To find which of 8 crystals of three elements has a band gap of 5.59 eV within 0.20 eV, I calculated the candidates one by one with HSE06+D3(BJ) in the unnamed plane-wave code. I took the geometries from a prior relaxation with r2SCAN+D3(BJ). The mean atomic mass of each candidate is already known and is listed in the following table.

```
candidate  structure  mean atomic mass (u)
C4S3N5           P-1                    18
TaMo4Se10         P1                    90
H2C7O6           P-1                    12
Pt2Sn3S10       C2/m                    71
ZnH6C2        P2_1/c                    11
CdH6C2        P2_1/c                    16
Bi2SeO5         Aem2                    72
Hf3TiTe8        R-3m                   134
```

To choose among the candidates, I relied on earlier results for crystals of three elements: in these, the band gap is mostly smaller where the mean atomic mass is higher.

The first candidate is Bi2SeO5, whose band gap comes out as 4.09 eV. Because this is too low, I picked C4S3N5 next, with a lower mean atomic mass (18 u). The calculation yields 0.00 eV. Contrary to expectation, C4S3N5 ends up further from the target, a reminder that the mean atomic mass is not all that counts. I continued from this point. To raise the result, I turned to ZnH6C2, which has a lower mean atomic mass of 11 u. Its result is 5.52 eV. That is within the tolerance of the target, and I stopped the search at this crystal.